### Search among crystals that contain sodium for a given band gap

Which of these 12 crystals that contain sodium reaches a band gap of 2.87 eV within 0.10 eV? Running them in turn with PBE in FLEUR. Note on geometry. Relaxed earlier with r2SCAN, a different method.

Table of candidates with their known mean atomic mass:

```
candidate	structure	mean atomic mass (u)
CsNaSe	half-Heusler	78.3
NaNbO3	R3m	32.8
Cs3NaH4	Pmmm	53.2
NaAuCl2	P4/mmm	72.7
RbNaH2	P4/mmm	27.6
Rb3NaH4	Pmmm	35.4
Na2Te	antifluorite	57.9
NaS	CsCl type	27.5
K3NaH4	Pmmm	18.0
NaBiF4	R-3m	51.3
NaAsSe2	R-3m	64.0
Na2S	antifluorite	26.0
```

Earlier results on crystals that contain sodium: as the mean atomic mass rises, the band gap mostly falls. A higher mean atomic mass usually means a smaller band gap. This guides which candidate to try. First calculation, NaNbO3: 2.45 eV. This is below the target, so a crystal with a lower mean atomic mass is next: Na2S, with 26.0 u. It gives 2.52 eV. Under target, so lower mean atomic mass next. Candidate K3NaH4, mean atomic mass 18.0 u. Result: 2.85 eV. This is the one. We stop here.